### Search for a target maximum gap near the Fermi level among point defects in crystals that contain titanium

The question is which of 8 point defects in crystals that contain titanium has a maximum gap near the Fermi level of 3.9 eV, within 0.1 eV. The maximum gap near the Fermi level is calculated with r2SCAN in GPAW, one candidate at a time. Earlier calculations give the distance to the site's neighbours for each candidate, as shown below.

```
candidate  crystal structure                                           defect  mean distance to neighbours (Å)
TiPtSi                 I-4m2  25% Ta, −0.8% biaxial strain in the (001) plane                            2.556
Sc2Ti2O7                C2/m                                           25% Mg                            2.144
TiGeO4                I4_1/a                       Nb-doped, cell of 24 atoms                            2.102
TiVO3                    R3c                                           25% Pb                            2.498
TiO2                   Fd-3m                       Ge-doped, cell of 24 atoms                            1.745
TiNbSbO6                 P-1                                          8.33% N                            2.086
TiSn3S8                 R-3m                       Te-doped, cell of 24 atoms                            2.876
Zr3TiO8                I-42m                        F-doped, cell of 24 atoms                            2.271
```

In earlier results for point defects in crystals that contain titanium, the maximum gap near the Fermi level mostly falls as the distance to the site's neighbours rises, and this relation guided which candidate came next. The search begins with Te-doped TiSn3S8, which gives 0.4 eV. Since the value falls short of the target, the next candidate is TiNbSbO6 with 8.33% N, whose distance to the site's neighbours is smaller at 2.086 Å. Its result is 1.1 eV. Too low a value calls for a smaller distance to the site's neighbours, so Ge-doped TiO2, with 1.745 Å, follows and gives 3.9 eV. Its result meets the target of 3.9 eV within the tolerance, which identifies it as the crystal sought.